Worked example: choosing from crystals that contain lutetium by band gap

We are given 12 crystals that contain lutetium and wish to find one whose band gap lies within 0.2 eV of 1.4 eV. The band gap is computed for a single candidate at a time, with LDA in VASP 6.6.1.

From earlier calculations, the formation energy of each candidate is already known, as listed below.

```
candidate	structure	formation energy (eV/atom)
LuScNb2O8	I-4m2	-3.33
LaLuScAlO6	R3	-3.79
LuAuGe	P6_3mc	-0.83
LuSc2BiO6	P4/mmm	-2.88
Lu2ScNb	Pmm2	0.17
Lu2ScAlO6	P-6m2	-3.88
LaLuAl2O6	P4/mmm	-3.70
LuFeAsO	P4/nmm	-2.12
LuScV2O8	I-4m2	-3.29
Lu2MnAlO6	P4/mmm	-3.15
Lu3AlO6	R-3	-3.82
LuGaO3	R3c	-3.05
```

Earlier results for crystals that contain lutetium show that those with a higher formation energy mostly have a smaller band gap. We use this to guide the choice. Starting with LuFeAsO, the calculation gives 0.0 eV. Since the value is too low, we choose LuGaO3, with a lower formation energy of -3.05 eV/atom, and obtain 3.7 eV. A linear estimate from the last two results points to a formation energy of roughly -2.47 eV/atom. Among those not yet tried, LuSc2BiO6 lies nearest with -2.88 eV/atom, and we obtain 1.3 eV. This crystal is therefore the one we wanted, found after three runs.